## Biaxial strain in the (001) plane as a means to set the volume per atom of Zn2TeS (P-4m2)

The aim here is to find the biaxial strain in the (001) plane that gives Zn2TeS (P-4m2) a volume per atom of 23.1 Å³, within 0.1 Å³. All runs use PBEsol, in Quantum ESPRESSO 7.5. Runs are available only at -1.5, 0, +1.5 and +3 %.

A first run is made at 0 %. The result is 23.3 Å³. So far the value is too high. It is known that stretching a crystal usually gives it more volume. The search therefore moves to -1.5 %, which gives 23.0 Å³. This lies close enough to the target of 23.1 Å³. The search stops after two runs. Between the runs, an interpolation gives -1.00 % as the setting for exactly 23.1 Å³.